# Setting the minimum direct gap of WSeS (P-6m2) by means of strain along [11-20] under uniaxial stress

The minimum direct gap of WSeS (P-6m2) depends on the strain along [11-20] under uniaxial stress. The aim is a value of 1.62 eV, within 0.01 eV. The runs use PBE+D3(BJ) in VASP. Calculations are available only at -2.25, -1.5, -0.75 and 0 %.

The search starts at 0 %. The result is 1.53 eV.

The first run used an extreme setting. Its value was too low. Only settings on one side remain. The next run uses −1.5 %. It gives 1.62 eV.

This value is close enough to the target. The search is complete.